Aim: among 10 crystals that contain nitrogen, find one with a maximum zone-centre phonon frequency without LO shift of 3200 cm⁻¹, within 50 cm⁻¹. Candidates are calculated one by one with HSE06+D3 in VASP 6.6.1.

The mean nearest-neighbour distance of every candidate is known from earlier calculations and listed below.

| candidate | mean nearest-neighbour distance (Å) |
|---|---|
| N2O (Pnma) | 1.145 |
| H4CN2O (P-42_1m) | 1.074 |
| AuCN (R3m) | 1.413 |
| SN (P2_1/c) | 1.623 |
| H4CSN2 (Pnma) | 1.139 |
| Au2C2SN2O (Pm) | 1.446 |
| CuCN (P6mm) | 1.378 |
| AuCN (P6mm) | 1.414 |
| AgCN (R3m) | 1.447 |
| CuCN (R3m) | 1.384 |

Earlier results for crystals that contain nitrogen show that a larger mean nearest-neighbour distance mostly goes with a lower maximum zone-centre phonon frequency without LO shift, which guides the choice.

First candidate: AuCN (R3m), with a maximum zone-centre phonon frequency without LO shift of 2334 cm⁻¹. To go up, the next choice is N2O, whose mean nearest-neighbour distance of 1.145 Å is smaller. It gives 2499 cm⁻¹. The result is too low. Next comes H4CN2O, whose mean nearest-neighbour distance is smaller (1.074 Å). It gives 3640 cm⁻¹. Linear estimate: a mean nearest-neighbour distance of about 1.101 Å. Nearest remaining candidate H4CSN2 (1.139 Å), result 3599 cm⁻¹. Outcome: none. By the search rule and the results so far, the mean nearest-neighbour distance should lie between 1.139 Å and 1.145 Å. No remaining candidate has a mean nearest-neighbour distance in that interval. The nearest value came from H4CSN2 (3599 cm⁻¹).